Selection of a crystal by elastic constant C11 from crystals of three elements

One candidate at a time, RPBE calculations in SIESTA give the elastic constant C11 of 11 crystals of three elements, until one reaches 329 GPa within 20 GPa. Earlier calculations provide the formation energies below for the candidates.

```
candidate  structure  formation energy (eV/atom)
ZrGe2Sn        P-4m2                       0.231
TiAlRu2      Heusler                      −0.742
HfNbC2        P4/mmm                      −0.816
LiLa2Rh2      P4/mbm                      −0.516
Ge2SnPb        P-4m2                       0.128
YScN2         P4/mmm                      −1.786
NaAuHg         P-6m2                      −0.326
Sr2LaIn      Heusler                      −0.047
TiMoN2         P-3m1                      −1.033
CdGeN2          P3m1                       0.356
ScInO3           R32                      −2.403
```

Among crystals of three elements, a higher formation energy has mostly gone with a lower elastic constant C11 in earlier results. The search uses this as a guide.

1. First, TiMoN2 is calculated: 499 GPa.
2. To lower the result, NaAuHg is chosen for its higher formation energy of −0.326 eV/atom. It gives 96 GPa.
3. A straight line through the last two results puts the target at a formation energy of about −0.735 eV/atom. Of those left, TiAlRu2 comes nearest (−0.742 eV/atom) and gives 316 GPa.

This crystal satisfies the target within tolerance and is the one sought.